Which of these 8 crystals of space group Pmmm that contain nitrogen has a minimum direct gap of 0.842 eV, within 0.050 eV? We'll check them one by one, using PBEsol in Quantum ESPRESSO 7.5. Each candidate has a known mean nearest-neighbour distance from earlier calculations. They are listed below.

```
candidate  mean nearest-neighbour distance (Å)
YAl2InN4                                  2.22
Y3ScIn2N6                                 2.34
Sc2AlInN4                                 2.15
Sc3AlN4                                   2.16
YScAl2N4                                  2.18
YAl2GaN4                                  2.11
YAl3N4                                    2.07
Sc3GaN4                                   2.19
```

For crystals of space group Pmmm that contain nitrogen, a larger mean nearest-neighbour distance mostly goes with a smaller minimum direct gap. That is what earlier results show. So it guides our choice.

Let's begin with Sc3GaN4. We get 0.405 eV.

Below target. Next is Sc2AlInN4, whose mean nearest-neighbour distance is smaller, at 2.15 Å. We get 0.807 eV.

That is within the tolerance of the target. So we have found it, after two runs.